# Finding a crystal with a set maximum zone-centre phonon frequency without LO shift among crystals of space group P6_3/m

Our task is to find, among 8 crystals of space group P6_3/m, a crystal whose maximum zone-centre phonon frequency without LO shift is 974 cm⁻¹, within 30 cm⁻¹. Each candidate is calculated in turn with MACE-MPA-0, using MACE. Each candidate's mean atomic mass is already available. The table below collects these values.

| candidate | mean atomic mass (u) |
|---|---|
| Si3N4 | 20.0 |
| SiAs2O7 | 29.0 |
| Ge3N4 | 39.1 |
| Sn3N4 | 58.9 |
| Sb3Te4 | 125.1 |
| Ba3FeN3 | 72.8 |
| Ta3Te4 | 150.5 |
| SiSb2O7 | 38.4 |

Earlier results for crystals of space group P6_3/m show that those with a higher mean atomic mass mostly have a lower maximum zone-centre phonon frequency without LO shift. We use this to guide the choice.

Our first candidate, Ge3N4, has a maximum zone-centre phonon frequency without LO shift of 810 cm⁻¹.

The result is below the target. We therefore try Si3N4, with a lower mean atomic mass of 20.0 u, and obtain 976 cm⁻¹.

This value is within the tolerance, so this crystal is the one we wanted.